This search looks for the biaxial strain in the (010) plane at which the density of TiTaN2 (Imm2) hits 9.96 g/cm³ to within 0.03 g/cm³, using PET-OMat-S as implemented in UPET 0.3.1. Runs are possible only at 0, +1, +2 and +3 %.

Our first setting is 0 %. It gives 10.30 g/cm³. Our last value was too high, and since stretching a crystal usually lowers its density, we know where to look next. The run at +1 % gives 10.13 g/cm³. The linear estimate from the two latest results is about +2.0 %. At +2 %, the nearest available setting, the result is 9.96 g/cm³. The result lies within the tolerance, and we stop the search at this point.